**Pressure as a handle on the mean nearest-neighbour distance of Ti4IrW3Si8 (Pm)**

Here's a search for the pressure at which Ti4IrW3Si8 (Pm) has a mean nearest-neighbour distance of 2.4293 Å (tolerance 0.0020 Å). All runs are PET-OMAD-S, done in UPET 0.3.1. Keep in mind that runs are only possible at 0, 4, 8 and 12 GPa, so the answer has to be one of those settings.

Starting at 0 GPa, the result is 2.4717 Å. As the value is too high and pressure usually brings the atoms closer together, the search shifts to 8 GPa. That run gave 2.4418 Å.

The linear estimate from the last two runs is about 11.3 GPa. I used the nearest available setting, 12 GPa, and got 2.4289 Å. That sits within the tolerance of the target, so no further runs are needed. Total: three runs.

For reference, this table lists every run from above in the order they were done.

```
pressure (GPa)  mean nearest-neighbour distance (Å)
0                                            2.4717
8                                            2.4418
12                                           2.4289
```